The task is to find, among 15 crystals with the wurtzite structure, one whose band gap is 1.73 eV within 0.10 eV. Calculations use HSE06 in the unnamed plane-wave code, one crystal at a time. The geometries come from an earlier relaxation with r2SCAN. The mean atomic mass of each candidate is already known:

| candidate | mean atomic mass (u) |
|---|---|
| GaP | 50.3 |
| AlN | 20.5 |
| GaAs | 72.3 |
| BAs | 42.9 |
| BP | 20.9 |
| TaN | 97.5 |
| SiC | 20.0 |
| InN | 64.4 |
| WN | 98.9 |
| BSb | 66.3 |
| ZnTe | 96.5 |
| HgSe | 139.8 |
| LaN | 76.5 |
| AlAs | 51.0 |
| CdTe | 120.0 |

Earlier results for crystals with the wurtzite structure show that those with a higher mean atomic mass mostly have a smaller band gap. This guides the choice here.

The search starts with GaAs, which gives 1.35 eV. Too low, so next is InN, with its lower mean atomic mass (64.4 u). It comes out at 0.69 eV. This runs against the rule of thumb: InN lands further from the target. Mean atomic mass is not the only factor. To bring the value up, BAs follows, whose mean atomic mass of 42.9 u is lower. Result: 1.78 eV. That matches the target of 1.73 eV, so this is the crystal sought. The search ends after three runs.